To find a crystal with a minimum direct gap of 3.36 eV (within 0.20 eV) among 10 crystals of space group Pc, I ran HSE06@PBE calculations in GPAW, one candidate after another. The crystal structures themselves come from an earlier relaxation with r2SCAN.

We already have the mean atomic mass for all of them, as listed here.

\begin{tabular}{lr}
\hline
candidate & mean atomic mass (u) \\
\hline
Li2MgSnS4 & 35.6 \\
Na2ZnSiO4 & 25.4 \\
AlIn3N4 & 53.4 \\
Li2ZnSnS4 & 40.8 \\
LuTaO4 & 70.0 \\
SiGeO4 & 27.5 \\
Ga4SnSe7 & 79.2 \\
Ag4TeSe & 106.3 \\
WMoO6 & 47.0 \\
Zn2SiGeP4 & 44.4 \\
\hline
\end{tabular}

Earlier results for crystals of space group Pc show that those with a higher mean atomic mass mostly have a smaller minimum direct gap, and I used that to guide the choice.

1. For Na2ZnSiO4, the first candidate, the minimum direct gap came out as 5.33 eV.
2. Since the result is above the target, I picked AlIn3N4, whose mean atomic mass is higher, at 53.4 u. It came out at 1.41 eV.
3. A linear estimate based on the last two runs points to a mean atomic mass of about 39.5 u, so I took Li2ZnSnS4, whose mean atomic mass of 40.8 u is the nearest remaining. It gave 3.33 eV.

So this is the crystal in question, and the search ended after three runs.